### Searching crystals of space group P4/mmm for a crystal with the wanted longitudinal speed of sound

The question is which of 15 crystals of space group P4/mmm has a longitudinal speed of sound of 2.7 km/s, within 0.2 km/s. I calculate the longitudinal speed of sound with PET-OMat-S in UPET 0.3.1, one candidate at a time.

Here is the known mean atomic mass of every candidate.

| candidate | mean atomic mass (u) |
|---|---|
| Ni3PtRu4 | 96.9 |
| AlNi | 42.8 |
| AlCu2Mo | 62.5 |
| Ti2CuMo | 63.8 |
| Fe5Ni2Pt3 | 98.2 |
| FeCoNi6 | 58.4 |
| FeRu6Sb | 98.0 |
| TiRu2Mo | 86.5 |
| YPbBi2 | 178.5 |
| Co2Ni9Pt | 70.1 |
| Fe5Ni4Pt | 70.9 |
| TaNbRu2 | 119.0 |
| HfCrN2 | 64.6 |
| ZrAlC2 | 35.6 |
| Hg2Pd | 169.2 |

The choice follows a trend from earlier results for crystals of space group P4/mmm: a higher mean atomic mass mostly comes with a lower longitudinal speed of sound.

The first candidate is TiRu2Mo, with a longitudinal speed of sound of 6.2 km/s.

Too high, so I move to a higher mean atomic mass. YPbBi2 has 178.5 u and comes out at 2.6 km/s.

That is within the tolerance, so this is the crystal the search was for.